We searched 13 crystals that contain silicon for one with a formation energy of -0.851 eV/atom, within 0.100 eV/atom, calculating the formation energy of each candidate in turn with MACE-MPA-0+D3(BJ) in MACE 0.3.16. The table below gives the mean nearest-neighbour distance for each candidate, taken from calculations made earlier.

| candidate | structure | mean nearest-neighbour distance (Å) |
|---|---|---|
| ZrHfTiSiSe8 | I-4 | 2.46 |
| Ge2SiN4 | P2_1/m | 1.78 |
| Mg6SiSn2 | Immm | 2.77 |
| HfSi2GeO8 | I-4m2 | 1.70 |
| SiGeN2 | P3m1 | 1.81 |
| Be2SiGeAs4 | I-4 | 2.28 |
| Li2CdSiO4 | C222_1 | 1.79 |
| LaTaSi2O8 | I-4m2 | 1.75 |
| SnSiO4 | Pmn2_1 | 1.87 |
| La2ZnSiO6 | P4/mmm | 1.99 |
| Mg2SiGeN4 | I-4 | 1.85 |
| Si3Pb3N8 | P-6 | 1.86 |
| TiSi2SnO8 | C2 | 1.68 |

Among crystals that contain silicon, earlier results indicated that the formation energy was mostly higher where the mean nearest-neighbour distance was larger. The search was guided by this.

LaTaSi2O8 was taken first, and its formation energy came out at -3.080 eV/atom. Because the last result was too low, ZrHfTiSiSe8, with a larger mean nearest-neighbour distance of 2.46 Å, was calculated next and gave -0.884 eV/atom. With this result close enough to -0.851 eV/atom, the search among the crystals was complete.